**Finding the strain along [100] under uniaxial stress at which GaIn2Sb3 (Imm2) reaches a target mean nearest-neighbour distance**

At which strain along [100] under uniaxial stress the mean nearest-neighbour distance of GaIn2Sb3 (Imm2) comes to 2.762 Å, within 0.001 Å, is settled here by calculations with PET-OMat-S in UPET 0.3.1. Within this work, runs are possible at 0, +1.2, +2.4 and +3.6 % and at no other settings.

At 0 %, the first run yields 2.756 Å. It is known that stretching a crystal usually moves its atoms apart. With the present value too low, the next run therefore uses +2.4 %, which yields 2.766 Å. The last two runs, joined by a straight line, place the target at about +1.4 %. At +1.2 %, the nearest setting to that, the result is 2.762 Å. Here the tolerance is met, and the search stops after three runs in total.